# Tuning the density of CdPd2Pt (C2/m) by biaxial strain in the (100) plane

For CdPd2Pt (C2/m), the density should reach 13.175 g/cm³, give or take 0.020 g/cm³. The setting varied is the biaxial strain in the (100) plane, and each run uses PET-MAD-S 1.6 in UPET. Runs are available only at the following settings: 0, +0.75, +1.5 and +2.25 %.

The first run, at 0 %, gives 13.492 g/cm³. Going to +1.5 % is the natural next step, because the value is too high and stretching a crystal usually lowers its density. The run at +1.5 % gives 13.276 g/cm³. A linear estimate from the last two runs points to about +2.20 %. The run is made at +2.25 %, the nearest available setting, and yields 13.171 g/cm³. This is close enough to 13.175 g/cm³, so no further runs are needed.

For reference, here are all the runs described above, in the order they were carried out.

```
strain (%)	density (g/cm³)
0	13.492
1.5	13.276
2.25	13.171
```